The task was to identify, among 15 crystals that contain bromine, a crystal with a band gap of 3.8 eV ± 0.2 eV. I calculated candidates one by one using r2SCAN+D4 in VASP.

I list the candidates with their mean atomic mass, which was available before the search.

| candidate | structure | mean atomic mass (u) |
|---|---|---|
| BiSBr | Pnma | 106.98 |
| AuSbPBr | P3m1 | 107.40 |
| BiSbBr2O2 | Imma | 87.09 |
| Cs3BiBr6 | Fm-3m | 108.71 |
| Cs2IBr | P4/mmm | 118.16 |
| K2IBr | P4/mmm | 71.25 |
| RbCaIBr2 | Pmma | 82.45 |
| KBr | rock salt | 59.50 |
| BiBr | C2/m | 144.44 |
| MgBr2 | CdI2 type | 61.37 |
| InSb2BrO4 | P4/mmm | 62.78 |
| CdHgI2Br2 | Pmm2 | 121.10 |
| ZnCdI2Br2 | Pmm2 | 98.57 |
| BeBr2 | Ibam | 56.27 |
| K2BrCl | P4/mmm | 48.39 |

Earlier results for crystals that contain bromine show that those with a higher mean atomic mass mostly have a smaller band gap. I use this to guide the choice.

Starting candidate: CdHgI2Br2, result 1.9 eV.

To bring the value up, I picked BiSbBr2O2, with a lower mean atomic mass (87.09 u), and got 1.9 eV.

The result is below the target. Next came BeBr2, with a lower mean atomic mass of 56.27 u, which gave 6.0 eV.

By a linear estimate from the last two results, the target corresponds to a mean atomic mass near 72.81 u. The closest candidate left is K2IBr, at 71.25 u. It gave 3.9 eV.

This crystal is the one I was looking for.